The target for Co4Pd (I4/mmm) is an in-plane stress of 3.43 GPa, within 0.60 GPa. The setting to find is the biaxial strain in the (100) plane, and PBEsol calculations in VASP 6.6.1 are used for it. The available settings are -1.5, -0.75, +0.75 and +1.5 %, and no others.

The search begins at -0.75 %, with a result of -3.31 GPa. The value so far is too low. Since more stretching needs more tensile stress, the next setting to try is +0.75 %. It gives 3.12 GPa. This meets the target, and we stop.